We want to find, among 12 films with (001) faces, a crystal whose ionisation energy is 8.401 eV, allowing 0.100 eV. The ionisation energy is calculated for one candidate after another with HSE06@PBE in GPAW. The geometry of each crystal comes from an earlier relaxation with r2SCAN. The following table lists the band gap for each candidate, taken from earlier calculations.

| candidate | crystal structure | film | band gap (eV) |
|---|---|---|---|
| PbF2(001) | P4_12_12 | 12.1 Å | 5.47 |
| NbAlO4(001) | C2/m | 12.3 Å | 5.32 |
| BaTeO3(001) | P2_1/m | 20.3 Å | 3.84 |
| Al2Ge2O7(001) | C2/c | 13.7 Å | 5.39 |
| CsRb2I3(001) | – | 12 Å, Rb at the surface | 4.57 |
| PbSe(001) | rock salt | 9.2 Å | 1.24 |
| NaBiF6(001) | Fm-3m | 8.6 Å | 5.41 |
| CsK2I3(001) | – | 12 Å, K at the surface | 4.44 |
| Na4ZnCdS4(001) | I222 | 21.8 Å | 3.10 |
| NaSbO2(001) | C2/c | 6.6 Å | 2.66 |
| ZnWO4(001) | P2/c | 12.3 Å | 4.58 |
| HfO2(001) | P2_1/c | 5.2 Å | 6.10 |

For films with (001) faces, earlier results suggest that where the band gap is larger, the ionisation energy is mostly higher as well. That points us toward the next candidate.

The search begins with BaTeO3(001), whose ionisation energy turns out to be 5.961 eV. Too low. The next candidate, PbF2(001), has a larger band gap of 5.47 eV and gives 7.490 eV. Since the value is too low, we pick a candidate with a larger band gap. That is HfO2(001), at 6.10 eV, which yields 8.349 eV. That matches the target of 8.401 eV, so this crystal is the one sought.